Goal: find one of 8 crystals of two elements with an effective hole mass of 2.36 mₑ, within 0.02 mₑ. Candidates are calculated one by one with vdW-DF-cx in VASP 6.6.1.

For each candidate, the minimum direct gap is known from earlier calculations. The table shows these values.

```json
[
  {"candidate": "KN3", "structure": "R-3m", "minimum direct gap (eV)": 4.568},
  {"candidate": "MgS", "structure": "wurtzite", "minimum direct gap (eV)": 3.433},
  {"candidate": "PbS", "structure": "P6_3/mmc", "minimum direct gap (eV)": 1.353},
  {"candidate": "CdS", "structure": "wurtzite", "minimum direct gap (eV)": 1.092},
  {"candidate": "SiC", "structure": "zinc blende", "minimum direct gap (eV)": 4.499},
  {"candidate": "SnC", "structure": "zinc blende", "minimum direct gap (eV)": 0.704},
  {"candidate": "Li2Se", "structure": "antifluorite", "minimum direct gap (eV)": 3.329},
  {"candidate": "ZnS", "structure": "wurtzite", "minimum direct gap (eV)": 2.154}
]
```

In earlier results for crystals of two elements, the minimum direct gap and the effective hole mass mostly rise together. A larger minimum direct gap points to a larger effective hole mass. This guides the search.

We start with SnC. It gives 0.16 mₑ. This is too low. So a crystal with a larger minimum direct gap is next: KN3, with 4.568 eV. It gives 2.36 mₑ. The search is complete. This is the crystal it was looking for.